For Ti2Mo2CN (I-4m2), the pressure is sought that yields a lattice parameter c of 8.26 Å, with a tolerance of 0.02 Å. Answers are obtained from r2SCAN calculations carried out with GPAW. The set of settings at which runs were possible comprises 0, 3, 6 and 12 GPa and no others.

An initial calculation at 12 GPa yields 8.06 Å.

The value obtained so far is too low. Since pressure usually shortens the lattice parameters, the next run used 6 GPa, which gave 8.26 Å. This value lies within the tolerance, and the search therefore ends after two runs.